# AlInAs2 (P-4m2): choosing the strain along [100] under uniaxial stress to reach a given transverse strain

Calculations with VASP at the SCAN level were used to find the strain along [100] under uniaxial stress for which the transverse strain of AlInAs2 (P-4m2) lies within 0.040 % of 0.237 %. I could run the calculations only at the following settings: -1.6, -0.8, +0.8 and +1.6 %.

A first run at +1.6 % resulted in −0.426 %. It is known that a crystal that is stretched in one direction usually shrinks across it. Because the current value was too low, this pointed to +0.8 % as the next setting, and the run there gave −0.221 %. A straight line through the last two runs reaches the target at about −0.99 %. The nearest available setting is −0.8 %, and it gave 0.224 %. This falls within the tolerance, and the search was complete.